We want the electron affinity of CdSe (wurtzite) to come to 4.2 eV, give or take 0.1 eV, and we look for the thickness of a film with (10-10) faces that does this. Each run is a PBE+D3(BJ) calculation in GPAW. The crystal structures were relaxed beforehand with a different method, r2SCAN. Our choice is restricted to 3.8, 7.6, 11.4 and 15.2 Å, because these are the only settings at which a run can be done.

Our first calculation is at 15.2 Å. It gives 4.6 eV. With the first run at one end of the range giving too high a value, the search can only continue toward the other end. The next step is 7.6 Å, which yields 4.3 eV. That is within the tolerance, and the search ends here.